Among 14 crystals of space group Pnma, which one has a minimum direct gap of 1.01 eV to within 0.10 eV? We calculate the minimum direct gap with PBEsol in SIESTA, taking one candidate at a time.

We begin from the formation energy of the candidates, taken from earlier calculations and given in the table that follows.

| candidate | formation energy (eV/atom) |
|---|---|
| Ba2WO5 | -2.935 |
| Sr2WO5 | -2.938 |
| AlGaO3 | -2.454 |
| BaO2 | -2.120 |
| SrSnS3 | -1.249 |
| MgSnO3 | -2.084 |
| CdBiS2Cl | -0.753 |
| WPb2O5 | -1.802 |
| MgHfO3 | -3.279 |
| TaAgS3 | -0.712 |
| ZnGeO3 | -1.553 |
| MgH2 | -0.217 |
| ZrO2 | -3.379 |
| NaMgF3 | -3.355 |

The search is guided by a trend seen in earlier results for crystals of space group Pnma, namely that those with a higher formation energy mostly have a smaller minimum direct gap.

Starting with Sr2WO5, we obtain a minimum direct gap of 2.82 eV. Too high. Following the rule of thumb, we move to a higher formation energy and calculate WPb2O5 (-1.802 eV/atom), which gives 1.91 eV. If the value changed linearly with the formation energy, the target would lie at about -0.678 eV/atom. Of the candidates still open, TaAgS3 (-0.712 eV/atom) is the closest, and it gives 0.45 eV. From a straight line through the two latest results, the target should be near a formation energy of -1.130 eV/atom. The nearest candidate left is SrSnS3, at -1.249 eV/atom, with a result of 1.00 eV. With this value inside the tolerance, the search is complete after four runs, and this crystal is the one sought.